Finding a crystal with a target longitudinal speed of sound among crystals of three elements

Among 12 crystals of three elements, we look for one whose longitudinal speed of sound comes to 4.48 km/s, with a tolerance of 0.20 km/s. We compute the longitudinal speed of sound candidate by candidate, using PBEsol in the unnamed plane-wave code. Earlier calculations give the volume per atom of each candidate, as listed below.

```
candidate,structure,volume per atom (Å³)
InAg2Au,P-6m2,18.2
LaNbO4,C2/c,13.6
TiWN,Pmn2_1,11.8
Al3InO6,R-3,10.1
AlGa4Sb5,R3m,28.7
TiAl2Rh,P4/mmm,14.6
SnPb6S7,R-3m,25.4
CdBi2O6,Pmn2_1,14.2
Zr2CN,P4/mmm,12.3
CaWO4,I4_1/a,12.8
In3Ru2Pb,Pmma,21.4
MgMoO4,I4_1/a,10.8
```

Earlier results show a trend for crystals of three elements. When their volume per atom is larger, their longitudinal speed of sound is mostly lower, so I let this guide the choice.

The search opens with Zr2CN, which gives 8.41 km/s.

With the result above the target, we turn to a larger volume per atom. The candidate SnPb6S7 has a volume per atom of 25.4 Å³ and gives 3.75 km/s.

The last two results suggest, by a straight line, a volume per atom of about 23.3 Å³ for the target. Among the candidates left, In3Ru2Pb (21.4 Å³) is nearest, and its result is 4.26 km/s.

Drawing a straight line through the last two points, we find the target at a volume per atom of roughly 19.7 Å³. We choose InAg2Au, whose volume per atom of 18.2 Å³ lies closest, and obtain 3.40 km/s.

For InAg2Au, the result departs from the target, which the rule of thumb does not predict. Other factors besides the volume per atom play a role, so we continue. Since the last value is too low, the next candidate is CdBi2O6, with a smaller volume per atom of 14.2 Å³. We obtain 4.48 km/s.

The search stops here, after five runs, because this crystal meets the target closely enough.